Our aim is a mean nearest-neighbour distance of 2.392 Å for ZnCu2GeSe4 (I-42m), within 0.001 Å, by choosing the biaxial strain in the (110) plane. We find the right setting through PBEsol calculations done with the unnamed plane-wave code. We are restricted here to a fixed set of settings, namely 0, +0.75, +1.5 and +2.25 %.

The first run, at +2.25 %, gives 2.406 Å. The result is too high. Physics helps with the next choice here: stretching a crystal usually moves its atoms apart. Following this, we move to +1.5 %, which gives 2.399 Å. Fitting a straight line to the last two points, we expect the target at roughly +0.75 %. The closest available choice, +0.75 %, yields 2.392 Å. The run at +0.75 % gives 2.392 Å, close enough to 2.392 Å, and the search ends after three runs.